A target minimum direct gap among crystals that contain tin

Here there are 10 crystals that contain tin, and the goal is the one whose minimum direct gap comes to 3.66 eV, within 0.10 eV. Each candidate is calculated separately with TASK, using GPAW 26.7.0. The geometries used here come from an earlier relaxation with r2SCAN.

For every candidate the mean atomic mass is already known, and here it is:

```json
[
  {"candidate": "HfSi2SnO8", "structure": "Imm2", "mean atomic mass (u)": 40.1},
  {"candidate": "TiSnPb2O6", "structure": "P4/mmm", "mean atomic mass (u)": 67.7},
  {"candidate": "Ba3HfSn2O9", "structure": "P-3m1", "mean atomic mass (u)": 64.8},
  {"candidate": "Ga2CdSnAs4", "structure": "I-42m", "mean atomic mass (u)": 83.8},
  {"candidate": "SnO2", "structure": "Fd-3m", "mean atomic mass (u)": 50.2},
  {"candidate": "HfPdSn", "structure": "half-Heusler", "mean atomic mass (u)": 134.5},
  {"candidate": "SiGeSn2O8", "structure": "I-4m2", "mean atomic mass (u)": 38.8},
  {"candidate": "MgAg2SnTe4", "structure": "I-42m", "mean atomic mass (u)": 108.6},
  {"candidate": "SiSn2", "structure": "P3m1", "mean atomic mass (u)": 88.5},
  {"candidate": "Si7Sn", "structure": "I-42m", "mean atomic mass (u)": 39.4}
]
```

Earlier results for crystals that contain tin show that a higher mean atomic mass mostly goes with a smaller minimum direct gap, and we use that to pick the next candidate.

1. First up is TiSnPb2O6, which gives 2.63 eV.
2. We're below the target, so we pick SnO2, whose mean atomic mass of 50.2 u is lower. That gives 3.61 eV.

So the search stops here, since this crystal is the one we were after, found after two runs.